## Target volume per atom of CaHfAs2 (R-3m): scan in biaxial strain in the (0001) plane

This section finds the biaxial strain in the (0001) plane giving CaHfAs2 (R-3m) a volume per atom of 23.08 Å³, within 0.03 Å³, using rev-vdW-DF2 calculations in CP2K. No runs are provided outside the set -1, -0.5, 0, +0.5 and +1 %.

The search starts at 0 %, which gives 22.80 Å³.

The current value is too low. Since stretching a crystal usually gives it more volume, the next setting is +1 %, which gives 23.08 Å³. This value meets the target within the tolerance, and the search is finished after two runs.